Calculations with PBEsol in VASP are made, one candidate after another, to find which of 8 crystals of space group P4/mmm that contain antimony reaches a degree of spin polarisation near the Fermi level of 50 % within 3 %.

The mean atomic mass is already known for each candidate and is listed below:

| candidate | mean atomic mass (u) |
|---|---|
| Ba2VSbO6 | 54.34 |
| Gd4BiSbS4 | 108.80 |
| FeCo6Sb | 66.40 |
| FeNi6Sb | 66.22 |
| BaTi2Sb2S | 84.77 |
| Sr2VSbO6 | 44.39 |
| BaRu2Sb2S | 102.51 |
| BaCr2Sb2S | 86.15 |

Among crystals of space group P4/mmm that contain antimony, a higher mean atomic mass has generally gone together with a lower degree of spin polarisation near the Fermi level in earlier results, and the search makes use of this. Starting with Sr2VSbO6, one obtains a degree of spin polarisation near the Fermi level of 70 %. As the result exceeds the target, the next candidate should have a higher mean atomic mass. FeNi6Sb, with 66.22 u, gives 49 %. Its value lies within the tolerance, and this crystal is accordingly the one that was sought. The search required two runs.